Identifying a crystal with the required minimum direct gap from among crystals that contain magnesium

We require a crystal, from 11 crystals that contain magnesium, whose minimum direct gap is 0.93 eV (tolerance 0.10 eV). Each candidate is calculated in turn with VASP at the HSE06 level. The geometries used here are those obtained from an earlier relaxation with r2SCAN.

Known values of mean atomic mass for the candidates are as follows.

| candidate | structure | mean atomic mass (u) |
|---|---|---|
| MgZn3SeS3 | P3m1 | 49 |
| MgCd3O4 | Amm2 | 53 |
| Mg3Hg3Te5Se | P3m1 | 116 |
| MgCuP | Pnma | 40 |
| Mg4HfTiO8 | P222_1 | 32 |
| MgGa2Se4 | I-42m | 69 |
| Mg3Hg2Te5 | I-4m2 | 111 |
| MgZn5Se6 | Pmm2 | 69 |
| MgBi2O6 | P4_2/mnm | 60 |
| Mg2AsN3 | Cmc2_1 | 28 |
| MgCd2O3 | P-3m1 | 50 |

Among crystals that contain magnesium, a higher mean atomic mass has generally gone with a smaller minimum direct gap in earlier results, and the search is steered accordingly.

Starting with MgCuP, the minimum direct gap comes out at 1.45 eV. Being too high, this points towards a higher mean atomic mass. The candidate MgZn3SeS3, with a mean atomic mass of 49 u, gives 2.81 eV. MgZn3SeS3 went the wrong way, against the expected trend. Evidently the mean atomic mass does not decide the matter alone. Being too high, this points towards a higher mean atomic mass. The candidate MgGa2Se4, with a mean atomic mass of 69 u, gives 2.20 eV. From the last two results, a linear estimate puts the target at a mean atomic mass of roughly 111 u. Among those left, Mg3Hg2Te5 is nearest with 111 u. It yielded 1.40 eV. Since the value is too high, the search moves to a higher mean atomic mass and takes Mg3Hg3Te5Se (116 u), which yields 0.96 eV. This crystal meets the requirement, and no further candidates need checking.